**Crystals of space group Cmc2_1: search for a crystal with the required band gap**

This record covers a search among 14 crystals of space group Cmc2_1 for a band gap of 2.34 eV within 0.10 eV. The band gap of each candidate was calculated individually, using PBEsol in the unnamed code. Previously calculated formation energies of the candidates are listed below.

```
candidate    formation energy (eV/atom)
MgPb2Se2S                       −0.7532
Ga3P2N                          −0.3770
In3SbAs2                        −0.1378
In3P2N                          −0.0900
Mg2ZnSe2S                       −1.0853
YTaO4                           −3.2581
WMo2N3                          −0.5347
ScGa2N3                         −0.9392
Al3P2N                          −0.7802
Zr2TaCo2Si3                     −0.8702
In3As2N                         −0.0685
RuMo2N3                         −0.2655
In3As2P                         −0.1894
Hf2N2O                          −2.0229
```

Among crystals of space group Cmc2_1, earlier data showed formation energy and band gap mostly moving in opposite directions: a higher formation energy usually meant a smaller band gap. Candidates were picked accordingly. A first calculation for MgPb2Se2S returned 0.93 eV. To bring the value up, a lower formation energy was needed. Hf2N2O, at −2.0229 eV/atom, was calculated and returned 3.31 eV. Too high. The next candidate, Mg2ZnSe2S, had a higher formation energy (−1.0853 eV/atom) and gave 2.36 eV. This crystal matched the requirement, and the search ended after three runs.